**Matching a set volume per atom within a group of crystals that contain tin**

A volume per atom of 24.666 Å³, within 0.600 Å³, is sought among 11 crystals that contain tin. Candidates are calculated one after another with PBEsol in GPAW.

The mean atomic mass is already available for each candidate. It is shown in the table.

| candidate | structure | mean atomic mass (u) |
|---|---|---|
| Ge3SnTe2Se2 | C2/m | 93.72 |
| SnPb3S4 | Pm-3m | 108.57 |
| CsRbSnI5Cl | Imm2 | 111.89 |
| CuAuSnBi | P3m1 | 147.05 |
| Zn2Cd2SnTe5 | Cc | 111.23 |
| ZrFe2Sn2 | I4/mmm | 88.07 |
| CuSn | R-3m | 91.13 |
| Si2SnCO8 | P-4m2 | 26.24 |
| Cu2HgSnSe3S | Cm | 89.42 |
| Na2SnCl6 | Fm-3m | 41.93 |
| Co2WSnO7 | Cm | 48.40 |

The search was guided by earlier results for crystals that contain tin. In these, the volume per atom is mostly larger where the mean atomic mass is higher. The search starts with Si2SnCO8. The result is 17.350 Å³. This is too low. A crystal with a higher mean atomic mass is next. This is Co2WSnO7, with a mean atomic mass of 48.40 u. It gives 13.324 Å³. Co2WSnO7 does not follow the rule of thumb. Its result lies further from the target. Other factors besides the mean atomic mass play a part. The search continues. With the result too low, I turned to Ge3SnTe2Se2, which has a higher mean atomic mass (93.72 u), and obtained 24.728 Å³. The crystal meets the condition. The search took three runs.